# Selecting from films that contain germanium by density of states near the Fermi level

Using VASP with PBE, we screen 12 films that contain germanium one by one for a density of states near the Fermi level of 0.40 states/eV per atom within 0.02 states/eV per atom. Each candidate's mean nearest-neighbour distance, taken from earlier calculations, is listed in the table.

```
candidate,crystal structure,film,mean nearest-neighbour distance (Å)
ZrTiSi2Ge2(100),C2,6.6 Å,2.596
NiPdSiGe(100),Pmn2_1,5.0 Å,2.341
WMoSi3Ge(110),P4mm,6.9 Å,2.546
Si2GeC(11-20),P3m1,8.7 Å,2.067
W3Si5Ge(010),Fmm2,6.9 Å,2.532
GePb2C(10-10),P6_3mc,10.7 Å,2.435
GeSnC2(11-20),R3m,6.8 Å,1.771
Ir2SiGe(100),P2_1,14.5 Å,2.493
GeSb2Te4(10-11),R-3m,7.5 Å,2.837
Ce2Al2SiGe(010),Imm2,4.2 Å,2.651
TiPtSiGe(100),Pmn2_1,7.3 Å,2.482
NiPtSiGe(100),P2_1,14.6 Å,2.413
```

For films that contain germanium, earlier results link a larger mean nearest-neighbour distance mostly to a higher density of states near the Fermi level. This guides the selection.

NiPtSiGe(100) is tried first, with a density of states near the Fermi level of 0.45 states/eV per atom.

The result exceeds the target. Next is NiPdSiGe(100), with a smaller mean nearest-neighbour distance of 2.341 Å, which yields 0.39 states/eV per atom.

The search stops here: this is the crystal sought.